Which share of Te replaced by Se brings the mean nearest-neighbour distance of MgCdTeS (P3m1) to 2.561 Å? We accept anything within 0.003 Å. To find out, we run PBE in VASP. There are runs at 0, 33.3, 66.7 and 100 %. Those are the only settings we can use.

We start at 0 %. The result is 2.576 Å. With the extreme setting yielding an excessive value in the first run, the remaining candidates all lie on a single side. The subsequent calculation at 66.7 % returns 2.541 Å.

The last two runs define a straight line. That line reaches the target around 29 %. So we go to 33.3 %, which gives 2.559 Å. That is close enough to the target. The search took three runs.